A target Young's modulus among crystals of space group Fd-3m

Which of these 10 crystals of space group Fd-3m has a Young's modulus of 132.57 GPa, within 8.00 GPa? We find out by calculating one candidate after another with PBEsol in VASP 6.6.1.

Here is the volume per atom of each candidate, known from earlier calculations:

| candidate | volume per atom (Å³) |
|---|---|
| Sc2Ti2O7 | 10.60 |
| Si3N4 | 8.30 |
| SnS2 | 23.12 |
| RbAlO2 | 16.27 |
| Nb | 18.22 |
| AgPO3 | 9.67 |
| LiGa | 14.55 |
| HfS2 | 22.05 |
| CsAlSe2 | 38.15 |
| Ni3O4 | 9.18 |

The choice is guided by earlier results for crystals of space group Fd-3m, in which a larger volume per atom mostly meant a lower Young's modulus. Starting with SnS2, we get a Young's modulus of 66.74 GPa. The value falls short. A smaller volume per atom should help, so Nb, at 18.22 Å³. It gives 137.14 GPa. So this is the crystal we were looking for.